The question was at which strain along [11-20] under uniaxial stress the minimum direct gap of AlPO4 (P3_121) would reach 5.71 eV, within 0.01 eV, and we answered it with PBEsol calculations in VASP. Only the settings -1.5, 0, +1.5 and +3 % are admissible for the calculations.

We opened with a run at 0 %. It returned 5.74 eV. The value so far was too high. One point could not tell us the direction, so a second run at +3 % was needed, and it gave 5.68 eV. A straight line through the last two runs reached the target at about +1.5 %. The nearest setting available was +1.5 %, and it gave 5.71 eV. That fell inside the tolerance, and we were done after three runs.